### Dependence of the band gap of Lu4NbAlO10 (Cc) on biaxial strain in the (001) plane

Calculations with HSE03 in the unnamed code serve to find the biaxial strain in the (001) plane that brings the band gap of Lu4NbAlO10 (Cc) to 4.902 eV, to within 0.004 eV. Structural relaxation preceded these calculations and used PBE. Calculations are available only at 0, +1.5, +3 and +4.5 %, so the answer must be chosen from these settings.

The first run, at 0 %, gives 4.820 eV.

The opening run, at the outermost setting, returned a value that is too low. The remaining candidates all lie on one side of it, so +1.5 % follows, with a result of 4.833 eV.

Still short of the target, the search continues in the same direction at +3 %, which yields 4.836 eV.

A further step in the same direction, to +4.5 %, gives 4.904 eV, the last one having fallen short of the target.

The result is within the tolerance, which ends the search after four runs.